Question: which biaxial strain in the (0001) plane gives AlBN2 (P3m1) a mean nearest-neighbour distance of 1.654 Å, to within 0.001 Å? Runs with UPET at the PET-OMAD-S level settle it. The calculations are limited to -3, -2, -1 and 0 %.

Starting at 0 %, we obtain 1.659 Å. The value so far is too high. Since stretching a crystal usually moves its atoms apart, the next setting is −1 %, which gives 1.654 Å. This lies close enough to the target of 1.654 Å, and the search is complete after two runs.